### Dependence of the strain normal to the plane of Ir (fcc) on biaxial strain in the (110) plane

Calculations with rMS-RPBEl in VASP locate the biaxial strain in the (110) plane that brings the strain normal to the plane of Ir (fcc) to −0.75 %, within 0.20 %. The computed data cover only the settings -3, -1.5, +1.5 and +3 %.

At +3 % the result is −1.42 %. The value so far is too low. Since a crystal that is stretched in a plane usually gets thinner across it, the next run uses −1.5 %, which gives 0.90 %. By a straight line through the two latest runs, the target lies at about +1.7 %, so +1.5 % is next, giving −0.76 %. This meets the target of −0.75 %: at +1.5 % the value is −0.76 %, after three runs.